Maximum lasting d-shell moment screening across crystals that contain nickel

Target: a maximum lasting d-shell moment of 3.385 μB, within 0.100 μB, among 11 crystals that contain nickel. Each candidate is calculated separately with PBEsol+DMFT in w2dynamics. The calculations used structures previously relaxed with PBEsol. The calculations assume a paramagnet at 600 K.

Values of the maximum instantaneous d-shell moment from earlier calculations are given for each candidate in the table below.

<table>
<tr><th>candidate</th><th>structure</th><th>max. instantaneous moment of a d shell (μB)</th></tr>
<tr><td>SrTaNiAs2</td><td>I-4m2</td><td>1.0</td></tr>
<tr><td>CoNi4</td><td>C2/m</td><td>1.7</td></tr>
<tr><td>SmNiO3</td><td>cubic perovskite</td><td>1.3</td></tr>
<tr><td>Al3FeNi4</td><td>Cmmm</td><td>2.6</td></tr>
<tr><td>NiAu2Sn</td><td>P4/mmm</td><td>1.0</td></tr>
<tr><td>Fe2CoNi4Pd</td><td>P4/mmm</td><td>2.8</td></tr>
<tr><td>MnNi7</td><td>Cmmm</td><td>3.6</td></tr>
<tr><td>FeNiPd2</td><td>P4/mmm</td><td>3.0</td></tr>
<tr><td>Ni3Ge</td><td>Cu3Au type</td><td>1.0</td></tr>
<tr><td>MgNi5Te6</td><td>P-31m</td><td>1.0</td></tr>
<tr><td>Co2NiIr</td><td>P4/mmm</td><td>1.6</td></tr>
</table>

Earlier results for crystals that contain nickel show that those with a larger maximum instantaneous d-shell moment mostly have a larger maximum lasting d-shell moment. This guides the choice of candidates.

SrTaNiAs2 is taken first. Result: 0.081 μB.

This is too low, so a crystal with a larger maximum instantaneous d-shell moment is next: MnNi7, with a maximum instantaneous d-shell moment of 3.6 μB. It gives 3.387 μB.

This is within the tolerance of the target, so this crystal is the one sought.